**Finding a given band gap among crystals that contain gallium**

Goal: a band gap of 3.3 eV, within 0.1 eV, among 11 crystals that contain gallium. Method PBE0@PBE, program GPAW, one crystal per run. Input structures: relaxed with LDA.

Mean atomic mass of each candidate, already known:

\begin{tabular}{lr}
\hline
candidate & mean atomic mass (u) \\
\hline
Al3GaSbAs3 (Cm) & 62.15 \\
Ga3AlAs4 (Pm) & 66.98 \\
Zn2Al3GaO8 (Cm) & 29.24 \\
Ga3AlN4 (Cm) & 36.52 \\
Ga2O3 (R-3c) & 37.49 \\
GaInP2 (P3m1) & 61.62 \\
GaAlN2 (R3m) & 31.18 \\
Al4GaAs5 (Imm2) & 55.23 \\
Al2GaInN4 (I-4) & 36.82 \\
GaAlSb2 (Cm) & 85.06 \\
GaN (NiAs type) & 41.87 \\
\hline
\end{tabular}

Guide for the search: in earlier results for crystals that contain gallium, band gap mostly falls as mean atomic mass rises, a higher mean atomic mass going with a smaller band gap.

Start with GaAlSb2: 1.5 eV. This is too low, so the next candidate has a lower mean atomic mass: Al3GaSbAs3, with 62.15 u. It gives 2.2 eV. Below target, so lower mean atomic mass next: GaN, mean atomic mass 41.87 u, gives 3.4 eV. Accepted as the crystal looked for. Total: three runs.